I search 9 crystals of space group P3m1 for a mean nearest-neighbour distance of 2.066 Å, allowing 0.020 Å. One candidate at a time, I compute the mean nearest-neighbour distance with TPSS in VASP.

The mean atomic mass of each candidate is already known and listed below.

```
candidate   mean atomic mass (u)
AlGa2SbP2                   58.4
Al2InAsN2                   45.3
AlGa2SbN2                   52.7
InBN2                       38.4
Al3AsP2                     36.3
Si5Sn                       43.2
AlGa2SbAs2                  73.0
Mg3HgSe2S2                  61.9
TiMoN                       52.6
```

Earlier results for crystals of space group P3m1 show that those with a higher mean atomic mass mostly have a larger mean nearest-neighbour distance. I use this to choose the next candidate.

I begin with AlGa2SbP2 and get a mean nearest-neighbour distance of 2.418 Å. Too high. I move to a lower mean atomic mass and choose Al2InAsN2 (45.3 u), which gives 2.071 Å. The result is within the tolerance, so this is the crystal I wanted.